The aim here is to identify, among 12 films with (100) faces, a crystal whose surface energy equals 2.983 J/m² within 0.100 J/m². Candidates are calculated one after another with PET-MAD-S 1.6+D3(BJ) in UPET 0.3.1.

For each candidate, the mean nearest-neighbour distance has been determined in earlier calculations. These values are collected below.

| candidate | crystal structure | film | mean nearest-neighbour distance (Å) |
|---|---|---|---|
| ZnCd4Te4Se(100) | I-4m2 | 4.5 Å | 2.6559 |
| Sc2InN3(100) | P2_1/m | 16.6 Å | 2.1817 |
| In2TeS(100) | Pmn2_1 | 4.2 Å | 2.6531 |
| CdHgS2(100) | Pmn2_1 | 8.5 Å | 2.4829 |
| Ga2InAs3(100) | Imm2 | 6.1 Å | 2.4666 |
| ScInN2(100) | C2/m | 9.7 Å | 2.1817 |
| GaIn2As3(100) | Imm2 | 4.3 Å | 2.4739 |
| MgZnF4(100) | Cmmm | 13.4 Å | 1.9639 |
| ZrO2(100) | Pca2_1 | 5.3 Å | 2.0093 |
| GaRu2P(100) | P2_1 | 14.1 Å | 2.3176 |
| AlIn2BN4(100) | I-4 | 6.8 Å | 1.6754 |
| VBS4(100) | I-4 | 10.1 Å | 1.9391 |

In earlier results for films with (100) faces, the mean nearest-neighbour distance and the surface energy mostly move in opposite directions, those with a larger mean nearest-neighbour distance having a lower surface energy. This serves as a guide to the choice.

1. The search begins with GaRu2P(100), whose surface energy is calculated to be 2.655 J/m².
2. Since the value falls short of the target, the next candidate should have a smaller mean nearest-neighbour distance. The choice falls on Sc2InN3(100) (2.1817 Å), which gives 2.977 J/m².

This identifies the crystal sought, and the search concludes after two runs.